The target is a mean nearest-neighbour distance of 2.6180 Å for GaInTeSe (R3m), within 0.0010 Å. The setting to vary is the biaxial strain in the (0001) plane. Each run uses PBE+D3(BJ) in GPAW. We can run the calculation at -3, -2, -1 and 0 %, and at no other setting.

At 0 %, the first run yields 2.6355 Å. The value so far is too high. We know that stretching a crystal usually moves its atoms apart. The next setting is therefore -1 %. It gives 2.6270 Å. A linear estimate puts the target at about -2.1 %. The closest setting we can use is -2 %. This yields 2.6186 Å. This is close enough. The search is complete after three runs.

The next table gives each run from this solution in sequence.

```
strain (%)	mean nearest-neighbour distance (Å)
0	2.6355
-1	2.6270
-2	2.6186
```